The task is to find, among 14 crystals of space group R32, one with a band gap of 3.1 eV, to within 0.2 eV. Each candidate is calculated separately with r2SCAN in VASP. All structures were first relaxed with PBEsol. Only then were the listed properties calculated, with a different method.

For all candidates the mean atomic mass is known beforehand. The table below gives it.

| candidate | mean atomic mass (u) |
|---|---|
| LaAl2BiO6 | 49.8 |
| MgGeO3 | 29.0 |
| VAlO3 | 25.2 |
| MgSiO3 | 20.1 |
| CaZrRu2O6 | 42.9 |
| SrSc2ZrO6 | 36.5 |
| Au5Sn | 183.9 |
| Na2NbNO6 | 24.9 |
| LaYAl2O6 | 37.8 |
| AlGaO3 | 28.9 |
| KZn2BCl2O3 | 33.3 |
| CrMo2N3 | 47.7 |
| MgSnO3 | 38.2 |
| Ta3Nb3Ge2 | 120.9 |

Earlier data on crystals of space group R32 show a tendency that helps here. Those with a higher mean atomic mass mostly have a smaller band gap, and the next candidate is chosen accordingly.

We begin with CrMo2N3. Its band gap comes out as 0.0 eV.

Because this is too low, we try MgSiO3, which has a lower mean atomic mass (20.1 u), and obtain 5.9 eV.

A linear estimate from the last two results places the target near a mean atomic mass of 33.2 u. The closest remaining candidate is KZn2BCl2O3, at 33.3 u. It gives 4.4 eV.

Joining the last two results by a straight line, the target falls at a mean atomic mass of roughly 44.7 u. Among those left, CaZrRu2O6 with 42.9 u is nearest, and its result is 0.0 eV.

Since the result lies below the target, we turn to a crystal with a lower mean atomic mass. This is SrSc2ZrO6, at 36.5 u, and it gives 3.7 eV.

The value is too high. A higher mean atomic mass should help, so MgSnO3 (38.2 u) is next. Its result is 3.0 eV.

This is close enough to 3.1 eV, so this crystal is the answer to the search.